At which thickness of a film with (110) faces does the ionisation energy of SrF2 (fluorite) come to 6.470 eV, within 0.030 eV? Calculations with PBEsol in CP2K answer this. Runs are possible at 4.1, 8.2, 12.2 and 16.3 Å only.

A first run at 4.1 Å returns 7.058 eV. The first result, from a setting at the end of the range, lies above the target. The remaining settings all lie on one side, and the search picks 12.2 Å from them. This run returns 6.527 eV. The value moved toward the target without reaching it. A run further on, at 16.3 Å, gives 6.462 eV. The value falls within the tolerance of the target, which ends the search.

The table that follows collects the runs described above in chronological order.

```
thickness (Å)  ionisation energy (eV)
4.1                             7.058
12.2                            6.527
16.3                            6.462
```